## Selecting from crystals of space group I-4 by minimum direct gap

Among 10 crystals of space group I-4, we look for one with a minimum direct gap of 3.62 eV, within 0.05 eV. The minimum direct gap is calculated with PBEsol+D3(BJ) using GPAW 26.7.0, for one candidate after another. The crystal structures were relaxed beforehand with r2SCAN, a different method from the one used for these values. The table below gives the known mean atomic mass of each candidate.

```
candidate   mean atomic mass (u)
Ga2CdSe4                      81
MgZn4S5                       45
AgGeBO4                       36
Zn4BeSe5                      67
Al4GaN5                       25
Li2AlInTe4                    83
AlInAg2Te4                   108
BeCd4Se5                      85
Al4GaP5                       33
Al4GaAs5                      55
```

Among crystals of space group I-4, earlier results show a general pattern: where the mean atomic mass is higher, the minimum direct gap is mostly smaller. This helps guide the search.

1. The search starts with Zn4BeSe5, which gives 1.66 eV.
2. That is too low, so the next candidate should have a lower mean atomic mass: Al4GaN5, at 25 u. It gives 3.62 eV.

With this result the search ends: this crystal is the one that was looked for.